At what pressure does Li2AlAgN2 (Pmn2_1) get a band gap of 2.06 eV, within 0.02 eV? Calculations with PBE0@PBE in GPAW answer that. All calculations start from structures already relaxed with PBE. As for the grid, it covers 0, 3, 6 and 12 GPa and nothing in between, since no other settings could be run.

I began at 0 GPa and got 2.09 eV. With the first run at the end of the range already too high, the search could only move one way. Running 6 GPa gave 1.97 eV. The target lies between the results at 0 GPa and 6 GPa, so the next run is at 3 GPa, in between. It gives 2.01 eV. Neither 0 GPa nor 3 GPa gets within tolerance, although 2.06 eV lies between their results and no setting sits between them. Best of the two is 0 GPa with 2.09 eV. Linear interpolation suggests the target corresponds to about 1.1 GPa.